**Identification of a crystal with a given mean nearest-neighbour distance from among crystals that contain cadmium**

Using SOGGA in VASP 6.6.1, the mean nearest-neighbour distance is calculated for one candidate after another, in order to find which of 11 crystals that contain cadmium reaches 2.72 Å within 0.02 Å.

The table below lists the mean atomic mass of each candidate, which is already known.

| candidate | structure | mean atomic mass (u) |
|---|---|---|
| MgCdO2 | P4/nmm | 42.2 |
| CdCu4HgSn2Te8 | Amm2 | 114.1 |
| CdCu2SnSe4 | I-42m | 84.3 |
| CdCoO2 | P4/nmm | 50.8 |
| Cd3Se2S | P3m1 | 87.9 |
| MgCdSe2 | Cm | 73.7 |
| ZnCdTeSe | Pmm2 | 96.1 |
| CdHgO2 | P4/nmm | 86.2 |
| CdGeAs2 | I-42d | 83.7 |
| CdSe | zinc blende | 95.7 |
| Cd2Pt | antifluorite | 140.0 |

Earlier results for crystals that contain cadmium show that those with a higher mean atomic mass mostly have a larger mean nearest-neighbour distance. This guides the choice of candidates.

For CdGeAs2, the first candidate, the calculation gives 2.48 Å. The result lies below the target. The next choice is therefore CdCu4HgSn2Te8, whose mean atomic mass of 114.1 u is higher. Its result is 2.60 Å. As the value falls short of the target, the next candidate should have a higher mean atomic mass. This is Cd2Pt, at 140.0 u, which gives 2.73 Å. This lies within the tolerance, and the crystal is accordingly the one sought.